## Screening sheets that contain selenium for a target electron affinity

Among 9 sheets that contain selenium, the search looks for one whose electron affinity comes to 5.190 eV, give or take 0.040 eV, calculating candidates one by one with PBE+D3(BJ) in the unnamed plane-wave code. Earlier calculations already provide the mean nearest-neighbour distance of each candidate, listed in the table below.

| candidate | form | mean nearest-neighbour distance (Å) |
|---|---|---|
| Hf2Se3S | 3 layers | 2.61 |
| Pt3Se4S2 | 2 layers | 2.45 |
| Hf3Se2S4 | single layer | 2.57 |
| AgBiP2Se6 | 4 layers | 2.34 |
| PtSnSe4 | 3 layers | 2.56 |
| InSe | turned 180°, Se over a hollow | 2.66 |
| GaSe | single layer | 2.46 |
| Hf4Se3S5 | single layer | 2.57 |
| Hf3TiSe8 | single layer | 2.63 |

The choice is guided by a trend seen in earlier results for sheets that contain selenium: those with a larger mean nearest-neighbour distance mostly have a larger electron affinity as well.

For Hf3Se2S4, the first crystal tried, the result is 5.062 eV. Being too low, the result points towards a larger mean nearest-neighbour distance, so Hf2Se3S is tried next. Its mean nearest-neighbour distance is 2.61 Å, and it yields 5.111 eV. The result falls short, which calls for a crystal with a larger mean nearest-neighbour distance. The choice falls on Hf3TiSe8, at 2.63 Å, and the calculation gives 5.218 eV. That is within the tolerance, so this crystal is the one the search was looking for, found after three runs.